**Finding a prescribed refractive index within crystals that contain cadmium**

Which of 10 crystals that contain cadmium has a refractive index of 2.54, to within 0.04? To answer this, the refractive index is calculated for one candidate at a time, with PBEsol in VASP. The following table shows the band gap of the candidates, as found in earlier calculations.

| candidate | structure | band gap (eV) |
|---|---|---|
| CsCdAs3O6 | R3 | 2.49 |
| BeCdSeS | Pmm2 | 1.50 |
| Mg4CdO5 | Immm | 2.26 |
| Ba3CdF8 | Pm-3m | 4.60 |
| SrCdF4 | P4/mmm | 3.95 |
| Sc2CdO4 | spinel | 2.79 |
| Cs2CdS2O6 | R-3m | 3.29 |
| Mg2ZnCdS4 | P3m1 | 1.87 |
| ScCdPS | R3m | 1.76 |
| MgZnCdS3 | C222_1 | 2.01 |

For crystals that contain cadmium, previous results indicate that the refractive index is mostly lower where the band gap is larger. The search makes use of this when choosing the next crystal.

For the first candidate, Mg2ZnCdS4, the refractive index comes out at 2.25. As the result lies below the target, the next choice is BeCdSeS, with a smaller band gap of 1.50 eV. It gives 2.55. This crystal meets the requirement, and the search is complete.